For GaSb (wurtzite), the aim is a band gap of 0.589 eV, within 0.040 eV, and the quantity to be varied is the thickness of a film with (10-10) faces. The calculations were carried out at the PBE level in GPAW with local orbitals. Calculations are, however, available only at 3.8, 7.6, 11.4 and 15.2 Å, so the answer must be drawn from these settings alone.

The calculation at 11.4 Å returns 0.480 eV. This is too low, and a single run does not show in which direction to proceed, so a second run is made at 7.6 Å. It gives 0.609 eV. As this is within the tolerance of the target, the search is complete, having required two runs in all.